# Which biaxial strain in the (110) plane brings the mean nearest-neighbour distance of GaInTe2 (I4/mcm) to its target value

Using r2SCAN in the unnamed code, we searched for the biaxial strain in the (110) plane that brings the mean nearest-neighbour distance of GaInTe2 (I4/mcm) to 2.8244 Å, with a tolerance of 0.0020 Å. The set of settings we were able to run comprises -2, -1, 0, +1 and +2 % and nothing else.

The first run, at 0 %, gave 2.8369 Å. Since stretching a crystal usually moves its atoms apart, and the value found so far was too high, the search shifted to -2 %, where the result was 2.8114 Å. From a linear estimate based on the last two runs we expected the target at about -1.0 %, so we ran at -1 %, the closest setting available, and obtained 2.8237 Å. The target of 2.8244 Å is therefore met at -1 %, where the value is 2.8237 Å, and three runs were needed to get there.